This protocol describes a search for the biaxial strain in the (001) plane at which the maximum zone-centre phonon frequency without LO shift of WO3 (ReO3 type) equals 560 cm⁻¹ within 1 cm⁻¹. All runs use BLYP in SIESTA 5.4.2. For this question, only the settings -1.5, -0.75, 0, +0.75 and +1.5 % are open to us in the runs.

At 0 %, the first calculation gives 563 cm⁻¹.

The value is above the target. A single run does not show the direction, so we try +1.5 % next and obtain 557 cm⁻¹.

A straight line through the last two runs reaches the target at about +0.75 %. The nearest available setting is +0.75 %, which gives 560 cm⁻¹.

The target is reached within the tolerance after three runs, and the search is complete.

The table below lists every run described above, in the order in which it was made.

| strain (%) | max. phonon at Γ, no LO shift (cm⁻¹) |
|---|---|
| 0 | 563 |
| 1.5 | 557 |
| 0.75 | 560 |